The density of Sn4AsClF4 (Cm) as a function of biaxial strain in the (010) plane

The task is to find the biaxial strain in the (010) plane at which Sn4AsClF4 (Cm) has a density of 4.95 g/cm³, to within 0.01 g/cm³. The calculations use rev-vdW-DF2 in VASP 6.6.1. The choice of settings is limited to 0, +1, +2 and +3 %.

Starting at 0 % gives 5.18 g/cm³. The value so far is too high. Since stretching a crystal usually lowers its density, the next run uses +2 %. It gives 5.03 g/cm³. The linear estimate from the last two runs is about +3.1 %. We use the closest setting, +3 %, and get 4.95 g/cm³. This falls within the tolerance. The search is complete after three runs.

The table gives each of these runs in the order in which they were carried out.

| strain (%) | density (g/cm³) |
|---|---|
| 0 | 5.18 |
| 2 | 5.03 |
| 3 | 4.95 |